Searching crystals that contain mercury for a target band gap

Here we go through 14 crystals that contain mercury, calculating the band gap of one at a time with SCAN in GPAW, until one reaches 1.53 eV within 0.06 eV. The crystal structures were relaxed beforehand with PBE. For guidance, the table below gives the known mean atomic mass of each candidate.

```
candidate          mean atomic mass (u)
LaHg (CsCl type)                 169.75
ZnIn4HgS8 (F-43m)                 70.12
In2HgS4 (spinel)                  79.78
Cd3HgSe2S2 (P3m1)                 94.99
Be3HgSeS3 (P3m1)                  50.35
CdHg3Se2S2 (P3m1)                117.03
Hg2SeS (P-4m2)                   128.05
Hg2TeSe (P3m1)                   151.94
CdHgSbCl (P3m1)                  117.55
Cd3HgSeS3 (P3m1)                  89.12
LuHg (CsCl type)                 187.78
MgHgSe2 (P6_3mc)                  95.71
Mg3HgSeS3 (P3m1)                  56.08
Mg2HgSe3 (P-3m1)                  81.02
```

For crystals that contain mercury, earlier results suggest that as the mean atomic mass rises, the band gap tends to fall. That helps in choosing which candidate to try. We start with MgHgSe2, which gives 0.51 eV. That falls short. A crystal with a lower mean atomic mass is next, namely Be3HgSeS3 at 50.35 u, giving 1.50 eV. This is the crystal we were after, which ends the search after two runs.